Tuning the band gap of Sb2S3 (single layer) through the strain along a shortest lattice vector under uniaxial stress

We now ask at which strain along a shortest lattice vector under uniaxial stress the band gap of Sb2S3 (single layer) reaches 1.09 eV, to within 0.01 eV, and we answer this with calculations using LDA in PySCF. All crystal structures had first been relaxed with r2SCAN, and the calculations were then carried out on those structures. The only settings at which we can run the calculation are -1.6, -0.8, 0, +0.8 and +1.6 %.

At 0 %, the first calculation gives a value of 1.19 eV. That lies above the target. With only one run we do not yet know which way to move, so we add a run at +1.6 %, which yields 1.09 eV. This meets the target of 1.09 eV within the tolerance, which brings the search to an end.